The question is at which number of layers the minimum direct gap of MoS2 (R3m) reaches 1.71 eV, within 0.02 eV. We answer it with PBE+D3(BJ) calculations in VASP 6.6.1. Runs exist for 1, 2, 3 and 5 layers. Those are the only settings we can pick from.

Our first setting is 5 layers, and it gives 1.46 eV. So the opening run was at the edge of the range, and it gave too low a value. There is no room to go further out, which means every remaining candidate is on one side. We take 3 layers next and get 1.62 eV.

The last step helped but didn't get us there, so we push on to 2 layers, which gives 1.70 eV. That is within the tolerance, so the search ends here, after three runs.

Putting it all together, this table shows each run in the sequence we did them.

```json
[
  {"layers": 5, "minimum direct gap (eV)": 1.46},
  {"layers": 3, "minimum direct gap (eV)": 1.62},
  {"layers": 2, "minimum direct gap (eV)": 1.70}
]
```